Finding the biaxial strain in the (010) plane that gives TaFePb2O6 (Pmm2) a desired density of states near the Fermi level

The question addressed here is at which biaxial strain in the (010) plane the density of states near the Fermi level of TaFePb2O6 (Pmm2) reaches 0.05 states/eV per atom, within 0.01 states/eV per atom, and it is answered by rSCAN calculations in VASP. The calculations start from crystal structures that had already been relaxed with PBE. Calculations are available only at -2, -1, 0 and +1 %, so the answer can be given only in terms of these settings.

The first setting tried is 0 %, which gives 0.08 states/eV per atom.

With the value too high and only one point available, it is unclear which way the setting should move, so a further run is made at +1 %, where the result is 0.05 states/eV per atom. No further calculation is required, as this result already lies within the tolerance.